**Target mean nearest-neighbour distance of CdPb3Te4 (Pm-3m): search over biaxial strain in the (001) plane**

Calculations with PET-OMAD-S in UPET 0.3.1 were used to determine the biaxial strain in the (001) plane at which the mean nearest-neighbour distance of CdPb3Te4 (Pm-3m) reaches 3.1620 Å, within 0.0006 Å. No settings other than 0, +0.8, +1.6 and +2.4 % were considered in the calculations.

The value obtained in the first run, at 0 %, is 3.1749 Å. The extreme setting used first gave too high a value. Consequently, only the settings on one side were left to be tried, and the run with +0.8 % followed, yielding 3.1702 Å.

A linear estimate through the last two results gives about +2.20 %. The closest available setting, +2.4 %, is used next and yields 3.1622 Å. The target 3.1620 Å is thereby reached within the tolerance, and no further runs were made.